### Screening crystals that contain cobalt by transverse speed of sound

I look for a transverse speed of sound of 3.92 km/s, within 0.05 km/s, among 10 crystals that contain cobalt. Each candidate is calculated separately with PBEsol in the unnamed code. I already have the mean atomic mass for each candidate. It is listed here:

| candidate | mean atomic mass (u) |
|---|---|
| TiCo2Si2 (I4/mmm) | 44.4 |
| Al3Co2 (P-3m1) | 39.8 |
| LiScCo4Se8 (F-43m) | 65.7 |
| Ti3Co4Rh (R-3m) | 60.3 |
| Al3Co4Si (R3) | 43.1 |
| Ti2Co3Ir3 (R-3m) | 106.1 |
| FeCo4Ni4 (I4/mmm) | 58.5 |
| La2CoCuO6 (R-3) | 49.6 |
| GaCo3Ge2 (P6/mmm) | 65.3 |
| CoSn (P6/mmm) | 88.8 |

My choice follows earlier results for crystals that contain cobalt, in which the transverse speed of sound is mostly lower where the mean atomic mass is higher.

1. I start with GaCo3Ge2. Its transverse speed of sound comes out at 3.40 km/s.
2. That is below the target. Next is La2CoCuO6, with a lower mean atomic mass of 49.6 u. Result: 2.72 km/s.
3. The result for La2CoCuO6 moved away from the target, against the rule of thumb. So the mean atomic mass is not all that counts. I continue. To raise the result, we chose Al3Co2, whose mean atomic mass is lower (39.8 u). This gives 4.13 km/s.
4. The last two results, joined by a straight line, point to a mean atomic mass of about 41.3 u. I pick Al3Co4Si, at 43.1 u, and get 3.90 km/s.

So this is the one, and I stop here.